Finding the thickness of a hydrogen-capped film with (110) faces that gives SiC (zinc blende) a chosen electron affinity

At which thickness of a hydrogen-capped film with (110) faces does the electron affinity of SiC (zinc blende) reach 2.699 eV, within 0.030 eV? Calculations with PBE+D3 in VASP answer this. Structure relaxation was done earlier, with PBE. The possible settings are 6.2, 7.7, 9.3 and 10.8 Å. Values between them were not calculated.

The search starts at 9.3 Å. This gives 3.068 eV. This exceeds the target. A second run is needed to find the direction. At 7.7 Å, the value is 3.037 eV.

The value moved toward the target but did not reach it. So 6.2 Å is tried next. It gives 2.707 eV. This is close enough to the target. The search took three runs in all.